PBEsol calculations in VASP 6.6.1, one candidate at a time, are used to find which of 12 bromine-doped crystals that contain chlorine reaches a gap between filled and empty levels of 1.088 eV within 0.200 eV.

From earlier calculations, the candidates have the following changes in volume per atom:

| candidate | crystal structure | defect | change in volume (%) |
|---|---|---|---|
| NaClO3 | P2_1/m | Br-doped, cell of 30 atoms | 1.52 |
| CaCl2 | Pnnm | Br-doped, cell of 24 atoms | 1.13 |
| YBi2ClO4 | P4/mmm | Br-doped, cell of 32 atoms | 1.01 |
| SrClF | P4/nmm | Br-doped, cell of 24 atoms | 1.32 |
| CsLaAsCl | R3m | Br-doped, cell of 28 atoms | 0.84 |
| CrH12IN4Cl2 | C2/m | Br-doped, cell of 40 atoms | 0.87 |
| Mg4AsCl5 | P-62m | Br-doped, cell of 30 atoms | 1.45 |
| Cs2AgAuCl6 | I4/mmm | Br-doped, cell of 30 atoms | 0.99 |
| Pt2NCl | P-4m2 | Br-doped, cell of 32 atoms | 0.94 |
| SrCl2 | Pnnm | Br-doped, cell of 24 atoms | 1.18 |
| Cs2AgSbCl6 | Fm-3m | Br-doped, cell of 30 atoms | 0.79 |
| Cs4ZnCl6 | Im-3m | Br-doped, cell of 33 atoms | 0.81 |

The choice is guided by earlier results for bromine-doped crystals that contain chlorine: those with a larger change in volume per atom mostly have a larger gap between filled and empty levels.

Br-doped NaClO3 is tried first, with a gap between filled and empty levels of 4.389 eV. Since the value lies above the target, we turn to Br-doped CaCl2, whose change in volume per atom is smaller at 1.13 %. It gives 5.079 eV. The step to Br-doped CaCl2 went the wrong way, showing that the change in volume per atom is not all that counts. We continue. To lower the result, the next candidate has a smaller change in volume per atom: Br-doped Cs2AgSbCl6 at 0.79 %, yielding 1.080 eV. This crystal is the one sought, and the search ends.